Searching crystals of four elements for a target minimum optical phonon frequency

The aim is to find a crystal among 11 crystals of four elements whose minimum optical phonon frequency is 27.5 cm⁻¹, accurate to 3.0 cm⁻¹. Candidates are run one at a time with PET-OMat-S in UPET 0.3.1. From previous calculations, the bulk modulus of each candidate is as follows.

| candidate | bulk modulus (GPa) |
|---|---|
| Mg4ZnTe3S2 (R3m) | 41.48 |
| Al3Ni3CuPt (P4mm) | 165.80 |
| SnPbSbN (P3m1) | 38.30 |
| TiTaCo12W2 (Amm2) | 224.13 |
| HfTiRu4Si4 (P4/mmm) | 187.59 |
| NbV3Si3Ge (Pm) | 158.22 |
| Mn4Co2SiSn (P-4m2) | 194.08 |
| LiIn2AgTe4 (I-4) | 27.05 |
| Na3YMgSe4 (P-43m) | 36.84 |
| Y2AlGaCo8 (Cmmm) | 120.22 |
| NiPdBiSb (P3m1) | 90.42 |

Earlier results for crystals of four elements show that those with a higher bulk modulus mostly have a higher minimum optical phonon frequency, which guides the choice.

For SnPbSbN, the first candidate, the calculated minimum optical phonon frequency is 19.3 cm⁻¹. The value falls short of the target, which points to a higher bulk modulus. The next candidate is Mg4ZnTe3S2, with 41.48 GPa, giving 28.2 cm⁻¹. With 28.2 cm⁻¹, Mg4ZnTe3S2 meets the target of 27.5 cm⁻¹, after two runs in total.